Search over thickness of a film with (001) faces for a target surface energy of TiNiGe (Pnma)

Runs with PBEsol in Quantum ESPRESSO were carried out on TiNiGe (Pnma) to find the thickness of a film with (001) faces that gives a surface energy of 2.59 J/m², within 0.02 J/m². Runs are possible at 3.5, 7.1, 10.6 and 14.1 Å and at no other settings.

A first run was made at 10.6 Å, giving 2.63 J/m². As the value is too high and the direction could not yet be judged, a second run was carried out at 14.1 Å. A value of 2.64 J/m² was obtained. The next run was made on the other side, at 7.1 Å, because the last step had gone the wrong way. It gave 2.59 J/m². As the target is reached within the tolerance, the search is stopped. Three runs were made in all.